Finding the strain along [11-20] under uniaxial stress that gives Lu8Te (P-62m) a chosen density

The aim is to find the strain along [11-20] under uniaxial stress that brings the density of Lu8Te (P-62m) to 9.883 g/cm³, to within 0.005 g/cm³. Calculations use PET-OMat-S in UPET. Runs can only be done at -3, -2, -1 and 0 %.

Starting at 0 %, the calculation yields 9.771 g/cm³.

So far the result is too low. Given that stretching a crystal usually lowers its density, -2 % is the natural next step, and it gives 9.845 g/cm³.

The linear estimate from the last two runs is about -3.0 %. At -3 %, the nearest setting available, the result is 9.881 g/cm³.

That is close enough to the target of 9.883 g/cm³, and the search stops here.